Screening crystals that contain boron by band gap

This part looks for a crystal among 11 crystals that contain boron whose band gap is 1.742 eV, with a tolerance of 0.200 eV. Candidates are calculated one after the other with GLLB-SC, using GPAW 26.7.0. The crystal structures used here had been relaxed beforehand with a different method, PBEsol. The following table gives the mean atomic mass of all candidates, which is known beforehand.

| candidate | mean atomic mass (u) |
|---|---|
| LiBC (P6_3/mmc) | 9.92 |
| Al2BAs3 (P3m1) | 48.26 |
| AlBAs2 (P-4m2) | 46.91 |
| AlBP2 (R3m) | 24.93 |
| AlB3N4 (Cm) | 14.43 |
| Ga3BP4 (P-43m) | 42.98 |
| GaB2PN2 (P3m1) | 25.06 |
| Al2BP3 (Imm2) | 26.28 |
| B2O3 (P3_121) | 13.92 |
| Al3BAs4 (P-43m) | 48.93 |
| B6P (R-3m) | 13.69 |

Earlier results for crystals that contain boron show that those with a higher mean atomic mass mostly have a lower value of the band gap. This was used to guide the choice of candidates.

1. Starting with B2O3, the band gap comes out as 10.947 eV.
2. The result lies above the target, so Al3BAs4 is tried next, as its mean atomic mass is higher (48.93 u). It gives 1.027 eV.
3. A straight line through the two latest results points to a mean atomic mass near 46.41 u. The remaining candidate closest to this is AlBAs2 (46.91 u). The calculation yields 1.111 eV.
4. This is too low, so the next candidate has a lower mean atomic mass: Ga3BP4, with 42.98 u. It gives 1.827 eV.

This result is close enough to the target of 1.742 eV, so the search ends with this crystal after four runs.